At which share of In replaced by Al does the mean nearest-neighbour distance of InP (zinc blende) come to 2.377 Å, within 0.009 Å? Calculations with PBEsol in GPAW give the answer. Results can be looked up for the settings 0, 25, 50, 75 and 100 %, but not for any intermediate setting.

Starting at 25 %, we obtain 2.444 Å. That is too high, and one run alone does not show which way to go, so a second run is made at 75 %. It gives 2.396 Å. A straight line through the two latest points meets the target at roughly 95 %, so the next run is at the nearest available setting, 100 %. It yields 2.371 Å. This is within the tolerance, so the search stops here.